Question: which of 9 crystals that contain titanium has a volume per atom of 16.77 Å³, within 0.40 Å³? We calculate the volume per atom one candidate at a time, using PBE in VASP.

Each candidate comes with a known mean atomic mass, shown here.

```
candidate           mean atomic mass (u)
TiPd3 (Cu3Au type)                    92
TiRu2 (I4/mmm)                        83
SrTiC (P-6m2)                         49
Ti3Sb4 (Pm-3m)                        90
TiTa2Si3 (P6/mmm)                     82
TiTl2 (fluorite)                     152
Ti3Al5Ni2 (P4/mmm)                    40
Ti3Ta5 (P4/mmm)                      131
TiCo (P4/mmm)                         53
```

The choice is guided by earlier results for crystals that contain titanium. They show that a higher mean atomic mass mostly comes with a larger volume per atom. First up is TiCo, with a volume per atom of 13.08 Å³. The value falls short. TiRu2 has a higher mean atomic mass, namely 83 u. We calculate it and get 16.54 Å³. This is the crystal the search was after. It took two runs to find it.